For SiO2 (rutile), which isotropic strain gives a volume per atom of 6.98 Å³? A result within 0.03 Å³ counts. We find out with LDA in the unnamed plane-wave code. Pick from -3, -2.4, -1.8, -1.2, -0.6 and 0 %. Those are the only settings we can run.

The first try is at 0 %, and it gives 7.66 Å³. With the value too high, we look to what we know: a stretched lattice has more volume per atom. This points to -1.2 %, which gives 7.39 Å³. Draw a straight line through the last two results. It hits the target near -3.02 %. We run at -3 %, the closest setting we have, and get 6.99 Å³. Good, that is within the tolerance. No more runs are needed.